Calculations with CP2K, using PBE, are performed candidate by candidate in order to find which of 9 crystals with the fcc structure has a bulk modulus of 38.3 GPa, within 4.0 GPa. For each candidate the mean nearest-neighbour distance has been computed before, and the results are set out here.

```
candidate  mean nearest-neighbour distance (Å)
Zr                                      3.2017
Sc                                      3.2699
Au                                      2.9337
Y                                       3.5879
Tc                                      2.7471
Lu                                      3.4512
Hf                                      3.1732
Li                                      3.0859
Sn                                      3.4440
```

Which candidate to try is decided with reference to crystals with the fcc structure, for which earlier work shows that a larger mean nearest-neighbour distance is mostly accompanied by a lower bulk modulus.

For Au, the first crystal calculated, the bulk modulus is 147.0 GPa.

Being too high, the result points towards a larger mean nearest-neighbour distance. The choice falls on Sc (3.2699 Å), which gives 52.4 GPa.

As the result exceeds the target, the next candidate should have a larger mean nearest-neighbour distance. Sn, with 3.4440 Å, yields 44.4 GPa.

Of the candidates not yet calculated, Y, with a mean nearest-neighbour distance of 3.5879 Å, lies nearest to the linear estimate of 3.5768 Å. It gives 39.9 GPa.

The result agrees with the target of 38.3 GPa to within the tolerance, so this crystal is the one required.